Using PBEsol in VASP 6.6.1, we search for the strain along [11-20] under uniaxial stress at which LaRh3 (R-3m) has a uniaxial stress of 1.0 GPa, to within 0.3 GPa. Calculations are available only at -2, -1, +1 and +2 %.

The calculation at -2 %, the starting point, gives -2.7 GPa.

It is known that more stretching needs more tensile stress. As the result was too low, the search moved to -1 % and obtained -0.8 GPa.

Since the last step approached the target without reaching it, we go further, to +1 %, and obtain 1.0 GPa.

The result meets the target of 1.0 GPa within the tolerance, ending the search after three runs.